Finding the share of S replaced by Se that gives NbCu3S4 (P-43m) the wanted effective hole mass

Let's find, for NbCu3S4 (P-43m), the share of S replaced by Se at which the effective hole mass is 0.690 mₑ, allowing 0.009 mₑ either way. The calculations are done with PBE in VASP 6.6.1. Our options for the calculation are 0, 25, 50, 75 and 100 %. Any answer has to be one of these.

At 0 %, the first calculation comes out at 0.832 mₑ. Look at where we started: an end of the range, and the value was already too high. Only one direction is left, so we go to 25 %, which gives 0.765 mₑ. Put a straight line through the last two results and it crosses the target around 53 %. The closest setting on offer is 50 %, which gives 0.690 mₑ. So we are within the tolerance of the target and can stop here.